**Search for a target change in volume per atom among vanadium-doped crystals that contain silicon**

Which of 12 vanadium-doped crystals that contain silicon has a change in volume per atom of -1.365 %, within 0.090 %? To answer this, the change in volume per atom is calculated for one candidate at a time with PBE in VASP. For each candidate, the distance to the site's neighbours is known from earlier calculations and is given here.

| candidate | crystal structure | defect | mean distance to neighbours (Å) |
|---|---|---|---|
| TiSiO4 | Cmmm | V-doped, cell of 24 atoms | 1.936 |
| NbSi2 | P6_422 | V-doped, cell of 27 atoms | 2.663 |
| Ge2SiN4 | I-42d | V-doped, cell of 28 atoms | 1.869 |
| HfSi2 | Fddd | V-doped, cell of 36 atoms | 2.902 |
| WMoSi2Ge2 | P4mm | V-doped, cell of 24 atoms | 2.653 |
| SiC | P6_3mc | V-doped, cell of 48 atoms | 1.965 |
| Zr2HfSiO8 | Cmmm | V-doped, cell of 48 atoms | 2.001 |
| MoSiC2 | P3m1 | V-doped, cell of 32 atoms | 1.984 |
| TiCoNiSi3 | R3m | V-doped, −1% biaxial strain in the (0001) plane, cell of 24 atoms | 2.573 |
| ZrPtSi | half-Heusler | V-doped, cell of 24 atoms | 2.546 |
| MoSi2 | Fmmm | V-doped, +0.75% biaxial strain in the (110) plane, cell of 27 atoms | 2.607 |
| ZrSiC2 | P3m1 | V-doped, cell of 32 atoms | 2.008 |

Previous results show a trend within vanadium-doped crystals that contain silicon: a larger distance to the site's neighbours mostly goes with a smaller change in volume per atom. The search uses this to choose.

The first candidate is V-doped MoSiC2, with a calculated change in volume per atom of -0.742 %.

This is too high, so a crystal with a larger distance to the site's neighbours comes next: V-doped Zr2HfSiO8, whose distance to the site's neighbours is 2.001 Å. It gives -1.296 %.

This crystal is therefore the one sought, and the search ends.